Which biaxial strain in the (001) plane gives HfCoWSi2 (I-4m2) the wanted mean nearest-neighbour distance

This section looks for the biaxial strain in the (001) plane at which the mean nearest-neighbour distance of HfCoWSi2 (I-4m2) is 2.4697 Å, within 0.0007 Å. All runs use PET-OMat-S in UPET. The accessible settings are limited to -1.5, 0, +1.5 and +3 %, and no intermediate values can be run.

The first run, at -1.5 %, gives 2.4601 Å. Physically, stretching a crystal usually moves its atoms apart. The value so far being too low, the next run uses 0 % and produces 2.4645 Å. From a linear estimate through the last two runs, the target lies near +1.8 %. The run at +1.5 %, the closest available, gives 2.4695 Å. The search is complete, since this value is within the tolerance.